At which pressure does the lattice parameter a of Sc3Si2N3O4 (I-4m2) come to 3.479 Å, within 0.002 Å? I answered this with PBEsol calculations in Quantum ESPRESSO. Runs can be done at 0, 2.5, 5, 7.5 and 10 GPa and at no other setting.

The search began at 10 GPa, with a result of 3.458 Å.
The value so far is too low. Since pressure usually shortens the lattice parameters, I moved to 7.5 GPa, which gave 3.469 Å.
A linear estimate from the last two runs points to about 5.2 GPa. I used 5 GPa, the closest available setting, and it gave 3.479 Å.
Since this lies within the tolerance, no further runs were needed. The search took three runs in total.

I collect all the runs from this section in the following table, in the order in which they were made.

\begin{tabular}{lr}
\hline
pressure (GPa) & a (Å) \\
\hline
10 & 3.458 \\
7.5 & 3.469 \\
5 & 3.479 \\
\hline
\end{tabular}